Calculations with PBEsol (VASP 6.6.1) are used to find the pressure that brings the density of Ti2Al12WMo (I4/mmm) to 4.93 g/cm³, within 0.02 g/cm³. Calculations are available only at the following settings: 0, 3, 6 and 9 GPa.

Starting at 0 GPa, the calculation returns 4.81 g/cm³.

The current value is too low. Since pressure raises the density, the next run uses 3 GPa and gives 4.92 g/cm³. With this result inside the tolerance, the search concludes after two runs.